Progress on screening crystals that contain selenium by volume per atom

This search goes through 9 crystals that contain selenium looking for a volume per atom of 23.377 Å³, within 0.300 Å³. We run PET-MAD-S 1.6+D3(BJ) in UPET on one candidate at a time. Each candidate's mean atomic mass is known in advance, and the list is below.

| candidate | mean atomic mass (u) |
|---|---|
| Zn4CdSe5 (R3m) | 76.88 |
| Bi3SbTe3Se2S (Cm) | 132.15 |
| In2CuAgSe4 (Aem2) | 89.62 |
| Sb2Te2Se (C2/m) | 115.54 |
| ScSb3Te4Se2 (Pm) | 107.86 |
| Bi2Sb2Te2Se3S (Pm) | 118.57 |
| Re3Se4Cl (P-1) | 113.75 |
| Zn3SeS2 (Imm2) | 56.54 |
| Bi4TeSe3S2 (Cm) | 126.46 |

For crystals that contain selenium, past results suggest that a larger volume per atom usually comes with a higher mean atomic mass. We pick candidates with that in mind.

The search opens with Bi2Sb2Te2Se3S. Its volume per atom is 29.221 Å³. The result is above the target, so the next pick has a lower mean atomic mass. That is Zn4CdSe5, with 76.88 u, and it gives 23.454 Å³. This is the one we were looking for, found after two runs.